Search among crystals of three elements for a target bulk modulus

The bulk modulus is calculated with PBEsol in GPAW 26.7.0 for one candidate at a time, until one of 12 crystals of three elements gives 248.5 GPa within 8.0 GPa.

For each candidate, the mean nearest-neighbour distance from previous calculations is shown in the table below.

| candidate | structure | mean nearest-neighbour distance (Å) |
|---|---|---|
| CdCS3 | R-3c | 1.8989 |
| ScGaAg2 | Heusler | 2.8117 |
| MnGaCo2 | Heusler | 2.4489 |
| YH2F | P4/mmm | 2.1233 |
| Al4Co3Os | Im-3m | 2.4979 |
| Tl2BrCl | R-3m | 3.1900 |
| Sr3SbN | Pm-3m | 2.7832 |
| Ba2SbF | P4/mmm | 2.9293 |
| TaNbP2 | Imm2 | 2.5145 |
| Al4AsP3 | P-43m | 2.3867 |
| ZnSiO3 | R3c | 1.8256 |
| Cs2TeCl6 | Fm-3m | 2.7934 |

For crystals of three elements, earlier calculations indicate that the bulk modulus is mostly lower where the mean nearest-neighbour distance is larger. Candidates are selected with this in mind.

The first candidate is Sr3SbN, with a bulk modulus of 50.2 GPa.

Since the value is too low, ZnSiO3 is calculated next for its smaller mean nearest-neighbour distance of 1.8256 Å. The result is 249.4 GPa.

The crystal sought is thus identified after two runs.